Finding the strain along [111] under uniaxial stress that gives Si3SnC4 (P-43m) a target volume per atom

Target: a volume per atom of 11.515 Å³ for Si3SnC4 (P-43m), give or take 0.008 Å³. The setting to find is the strain along [111] under uniaxial stress. Calculations are done with PBEsol in GPAW 26.7.0. The available settings are -1, -0.5, 0, +0.5 and +1 %. There are no runs at any other setting.

The first calculation, at 0 %, yields 11.595 Å³. We know that stretching a crystal usually gives it more volume. With the current value too high, that points to −1 %, and the run there gives 11.511 Å³. This lies within the tolerance of the target, and the search is done. Between the runs, interpolation puts exactly 11.515 Å³ at roughly −0.952 %.